To find the share of Te replaced by S that gives CdTe (zinc blende) a bulk modulus of 48 GPa (within 1 GPa), we ran a series of PBE calculations in CP2K. For this question, the choice is limited to 0, 25, 50, 75 and 100 %, since those are the only settings at which runs are possible.

At 25 %, the result is 40 GPa. The value is below the target. With only one point we cannot tell the direction, so we try 50 %, which gives 44 GPa. Drawing a straight line through the last two results, the target falls at about 75 %. The nearest setting we can use is 75 %. It gives 48 GPa. That meets the target within the tolerance, which ends the search after three runs.

The runs described above are listed here in the order in which they were carried out.

| share replaced (%) | bulk modulus (GPa) |
|---|---|
| 25 | 40 |
| 50 | 44 |
| 75 | 48 |